In this exercise, we look for the pressure at which Ca4BiAs (I4mm) has a density of 4.19 g/cm³, to within 0.01 g/cm³. The calculations use PBEsol in VASP 6.6.1. The available runs cover 0, 0.5, 1, 1.5 and 2 GPa, and no other settings.

The calculation at 2 GPa comes out at 4.40 g/cm³. The current value is too high. We know that pressure raises the density. That points to 1 GPa as the next setting, and it gives 4.30 g/cm³. From a straight line through the last two points, the target should lie near −0.10 GPa. The closest setting we can use is 0 GPa, and there the result is 4.19 g/cm³. We are within the tolerance now, so the search stops here after three runs.

Here are all of these runs together, in the order we carried them out.

| pressure (GPa) | density (g/cm³) |
|---|---|
| 2 | 4.40 |
| 1 | 4.30 |
| 0 | 4.19 |